For ZrRu (CsCl type), we look for the pressure at which the mean nearest-neighbour distance equals 2.810 Å to within 0.003 Å. Each run uses MACE-MPA-0 in MACE. The available runs cover 0, 3, 6 and 12 GPa and no other settings.

A first run at 0 GPa yields 2.838 Å. The current result is too high, and pressure usually brings the atoms closer together. The search accordingly continues with 6 GPa and obtains 2.811 Å. This is within the tolerance, so the search stops here.